**Biaxial strain in the (11-20) plane and the minimum direct gap of AlGaInP3 (P3m1)**

This section asks one question. What biaxial strain in the (11-20) plane gives AlGaInP3 (P3m1) a minimum direct gap of 0.99 eV, within 0.03 eV? Runs with PBE+D3(BJ) in CP2K 2026.2 settle it. These calculations start from structures relaxed beforehand with PBEsol. We can compute results at 0, +0.75, +1.5 and +2.25 %, and at no other setting.

We start at 0 %. The result is 1.22 eV. The search started from an extreme setting. That run gave a value that was too high. All remaining settings therefore lie on one side. The next choice was +0.75 %, which gave 1.18 eV. The value moved the right way but has not reached the target. We continue to +1.5 %. It yields 1.06 eV. A linear estimate from the last two runs points to about +1.94 %. We run the closest setting, +2.25 %, and get 0.93 eV. Two neighbouring settings, +1.5 % and +2.25 %, bracket the target of 0.99 eV. Their results both fall outside the tolerance. No other settings lie between them. The best is +2.25 %, with 0.93 eV. Interpolating in a straight line gives about +1.90 %.